# Searching films with (110) faces for a given electron affinity

This entry searches 11 films with (110) faces for an electron affinity of 4.10 eV within 0.08 eV, calculating one candidate at a time by PBEsol in Quantum ESPRESSO 7.5. Before these calculations I relaxed the crystal structures with a different method, PBE. The band gap of each candidate is known from earlier calculations and is listed below.

| candidate | crystal structure | film | band gap (eV) |
|---|---|---|---|
| SiGeO4(110) | C222_1 | 15.2 Å | 4.072 |
| CsH(110) | CsCl type | 5.4 Å | 2.193 |
| InP(110) | – | 13 Å, P at the surface | 0.949 |
| GaP(110) | zinc blende | 5.8 Å | 0.439 |
| InCuSe2(110) | I-42d | 4.2 Å | 1.211 |
| MgSiN2(110) | I-42d | 9.8 Å | 2.572 |
| BSb(110) | zinc blende | 7.5 Å | 0.171 |
| ScB2N3(110) | C2/m | 7.6 Å | 2.143 |
| In2Se3(110) | Imm2 | 11.6 Å | 1.193 |
| LaNO4(110) | I4_1/amd | 10.0 Å | 3.101 |
| In3SbP2(110) | – | 13 Å, Sb at the surface | 0.338 |

Among films with (110) faces, a larger band gap has mostly gone with a smaller electron affinity in earlier results. I let this guide which candidate to try. The first candidate is ScB2N3(110), and its electron affinity comes out as 2.85 eV. The result stays under the target, so the next candidate should have a smaller band gap. For InP(110), with 0.949 eV, I get 4.24 eV. A straight line through the last two results puts the target at a band gap of about 1.069 eV. Of the candidates left, In2Se3(110) comes nearest with 1.193 eV, and it gives 4.83 eV. Contrary to the rule of thumb, In2Se3(110) lands further from the target. The band gap evidently does not decide everything, and the search goes on. To bring the value down I take InCuSe2(110), whose band gap of 1.211 eV is larger. It yields 4.14 eV. This crystal fits 4.10 eV, and it ends the search after four runs.